In this exercise we look for the strain along [100] under uniaxial stress at which Fe2CoNi (P4/mmm) has a Fermi velocity of 3.007 ×10⁵ m/s, within 0.008 ×10⁵ m/s. The calculations are done with PBE in FLEUR MaX-R8.1. Before these calculations, the structures were relaxed with PBEsol, a different method. Only the settings -2.25, -1.5, -0.75 and 0 % are open to calculation, so the search proceeds over this list alone.

Our first run is made at −0.75 %, and it gives 3.086 ×10⁵ m/s. The value is above the target. Since one run alone does not show the direction, we try −2.25 % next and obtain 2.988 ×10⁵ m/s.

The target therefore lies between the results at −2.25 % and −0.75 %, so the next run is at −1.5 %, which lies between them. It gives 3.008 ×10⁵ m/s. This is within the tolerance of the target, so the search ends here.